Goal: an ionisation energy of 3.6 eV, to within 0.1 eV. The candidates are 13 films that contain silicon. HSE06 calculations in VASP are run for one at a time. Each crystal structure was first relaxed with PBEsol, then used in these calculations.

Below is the band gap of each candidate, taken from earlier calculations.

```
candidate,crystal structure,film,band gap (eV)
Si3N4(0001),P6_3/m,5.8 Å,3.61
SiO2(100),P4_12_12,10.0 Å,3.86
Si5Ge(100),Imm2,"7.8 Å, H-capped",1.92
Sc2TiSiO7(010),Cm,4.3 Å,4.85
CdSiCS(11-20),P3m1,10.0 Å,1.67
SiGe3Cl(010),–,"13 Å, H-capped, Cl at the surface",0.97
TiSiN2O(010),Cc,8.7 Å,2.97
Si6SO11(10-11),–,"14 Å, S at the surface",2.38
SiSnC(11-20),P3m1,3.6 Å,1.77
SiGe4Sn(010),Imm2,"8.2 Å, H-capped",1.51
Si2N2O(010),Cmc2_1,5.5 Å,4.05
SrCaAl4Si4(11-20),–,"8 Å, Sr at the surface",0.70
SiGeN2O(001),P2_1,19.2 Å,4.28
```

We can use a trend here. Earlier results for films that contain silicon show that the ionisation energy is mostly higher where the band gap is larger. This points to the next candidate.

We start with Si6SO11(10-11). The result is 7.2 eV. The value is above the target. Next is SrCaAl4Si4(11-20), with a smaller band gap of 0.70 eV. It gives 3.6 eV. The result matches 3.6 eV within the tolerance. The search among the crystals stops here.